At which pressure does the lattice parameter a of Ca3WO6 (R-3) reach 9.045 Å, within 0.010 Å? Calculations with PBEsol in VASP 6.6.1 answer this. At settings other than 0, 4, 8 and 16 GPa, no runs can be done.

At 8 GPa, the first run gives 9.173 Å. It is known that pressure usually shortens the lattice parameters. With the current value too high, that points to 16 GPa, and the run there gives 9.051 Å. The target of 9.045 Å is met within the tolerance, and the search is complete after two runs.